This entry identifies which of 11 crystals that contain oxygen has a density of 5.42 g/cm³, within 0.10 g/cm³. It calculates the density for one candidate at a time with PBEsol in VASP 6.6.1.

The table below gives the known mean atomic mass for all candidates.

```json
[
  {"candidate": "RbSn2P3O12 (R-3)", "mean atomic mass (u)": 33.8},
  {"candidate": "Ba4S3O (Pm-3m)", "mean atomic mass (u)": 82.7},
  {"candidate": "Sr2ZrPbO6 (Pmm2)", "mean atomic mass (u)": 57.0},
  {"candidate": "Ba2FeMoO6 (P4/mmm)", "mean atomic mass (u)": 52.2},
  {"candidate": "BaNaTiBiO6 (F-43m)", "mean atomic mass (u)": 51.3},
  {"candidate": "WSnO5 (Cc)", "mean atomic mass (u)": 54.6},
  {"candidate": "SnPbSO2 (P4/mmm)", "mean atomic mass (u)": 78.0},
  {"candidate": "SrTi2SnO6 (P4/mmm)", "mean atomic mass (u)": 39.8},
  {"candidate": "AlInCu2O4 (Imm2)", "mean atomic mass (u)": 41.6},
  {"candidate": "TaMoO4 (Cmmm)", "mean atomic mass (u)": 56.8},
  {"candidate": "Lu2MgO4 (I4/mmm)", "mean atomic mass (u)": 62.6}
]
```

Among crystals that contain oxygen, a higher mean atomic mass mostly goes with a higher density, according to earlier results. The search uses this to choose candidates. The first candidate is RbSn2P3O12. Its density is 4.15 g/cm³. The result falls short of the target. The search moves to a higher mean atomic mass and takes BaNaTiBiO6 (51.3 u), which gives 6.37 g/cm³. By a linear estimate, the target corresponds to a mean atomic mass of about 43.8 u. Of the candidates left, AlInCu2O4 with 41.6 u comes closest and returns 5.87 g/cm³. Since the value lies above the target, the search picks SrTi2SnO6, whose mean atomic mass of 39.8 u is lower. It gives 5.57 g/cm³. The search ends without a match. The results so far and the rule that guides the search place the wanted crystal at a mean atomic mass between 33.8 u and 39.8 u, but no untried candidate falls in that range. The closest result belongs to SrTi2SnO6, at 5.57 g/cm³.